We want to find, among 16 crystals that contain sodium, one whose band gap is 2.46 eV to within 0.30 eV. Each candidate is calculated in turn with HSE06@PBE in GPAW 26.7.0. The geometries were taken from an earlier relaxation with r2SCAN. Each candidate's mean atomic mass is known in advance, as shown in the following table.

| candidate | structure | mean atomic mass (u) |
|---|---|---|
| NaNO3 | R3m | 17.0 |
| Na2SrSiS4 | I-4 | 36.2 |
| NaLiMg2F6 | Amm2 | 19.3 |
| NaBiS2 | R-3m | 74.0 |
| NaNO3 | R-3c | 17.0 |
| NaSbS2 | C2/m | 52.2 |
| NaLiSe2 | P6_3/mmc | 47.0 |
| NaN3 | P4/mmm | 16.3 |
| Cs2NaYF6 | Fm-3m | 49.2 |
| K3NaS2O8 | P-3m1 | 23.7 |
| NaTaO3 | R-3c | 50.4 |
| Na2Zn2O3 | P2_1/c | 32.1 |
| NaAgGeS3 | P2_1 | 49.9 |
| KNaCl2 | P4/mmm | 33.2 |
| Na2MgC2O6 | R-3 | 17.3 |
| NaAgF2 | P3m1 | 42.2 |

To pick candidates, we rely on what earlier results for crystals that contain sodium show: those with a higher mean atomic mass mostly have a smaller band gap.

For Na2SrSiS4, the first candidate, the calculation yields 3.46 eV. The target lies below this value. The next crystal should have a higher mean atomic mass, and NaAgF2, at 42.2 u, is chosen. Its result is 2.36 eV. This crystal meets the tolerance, and the search closes after two runs.